# Screening crystals of three elements by Debye temperature

Using PBEsol in VASP, we work through 11 crystals of three elements, one at a time, in search of a Debye temperature of 672.3 K within 20.0 K. Each candidate comes with a known mean atomic mass, collected in the table below.

```
candidate  structure  mean atomic mass (u)
AlIn2As3       I-4m2                 80.23
Ga2BP3          P3m1                 40.53
Ti2Al5Co      P4/mmm                 36.20
TiAl6W        P4/mmm                 49.20
Sn3TeSe2       P-3m1                106.95
CaSi2O5         C2/c                 22.03
KAuF6           R-3m                 43.76
Ni2SeS          R-3m                 57.10
Mg4Ta2S9       P-3c1                 49.84
Sn4PbS5       I4/mmm                 84.23
CaBe2N2        P-3m1                 17.22
```

For crystals of three elements, earlier results link a higher mean atomic mass to a mostly lower Debye temperature, and the search relies on this link. For the first candidate, TiAl6W, the calculation yields 564.6 K. We continue with Ti2Al5Co, whose mean atomic mass is lower at 36.20 u, because the last result is too low. This yields 599.7 K. The result is too low. A lower mean atomic mass points to CaSi2O5, with 22.03 u, and the calculation gives 678.5 K. The value lies within the tolerance, so this is the crystal in question and no further candidates need checking.